The aim is to find the pressure at which the density of ZnGeN2 (R3m) reaches 6.35 g/cm³, within 0.03 g/cm³. This is determined by calculations with PBEsol in GPAW. Results may be obtained at 0, 5, 10 and 15 GPa, but not at intermediate or other settings.

Starting at 10 GPa, the calculation gives 6.29 g/cm³. At this stage the result was too low. It is known that pressure raises the density. Accordingly, the search moved to 15 GPa, where the calculated value was 6.43 g/cm³. The search ended without a matching setting. The results for 10 GPa and 15 GPa, adjacent among the available settings, bracket the target of 6.35 g/cm³, yet both lie outside the tolerance. The nearest result, 6.29 g/cm³, belongs to 10 GPa, and a straight line between the two results reaches the target at approximately 12.1 GPa.